This section follows a search for the pressure that gives Ba2SnPbO6 (P4/mmm) a lattice parameter a of 4.211 Å, within 0.008 Å, the lattice parameter a being calculated with SevenNet-0 in SevenNet 0.13.0. The search is confined to the settings 0, 4, 8 and 12 GPa, since these are the only ones at which a run can be made.

We begin at 0 GPa, where the calculation gives 4.277 Å.
It is known that pressure usually shortens the lattice parameters. With the current value too high, this fixes the side on which the search must continue, and the run with 4 GPa returned 4.230 Å.
Since the last step moved towards the target without reaching it, the setting is carried on to 8 GPa, which yields 4.190 Å.
No available setting gives a result within the tolerance. The target 4.211 Å falls between the results for the neighbouring settings 4 GPa and 8 GPa, yet both remain too far from it. Of these, 4 GPa comes closest, at 4.230 Å. Interpolating linearly between them, the target would be reached near 5.9 GPa.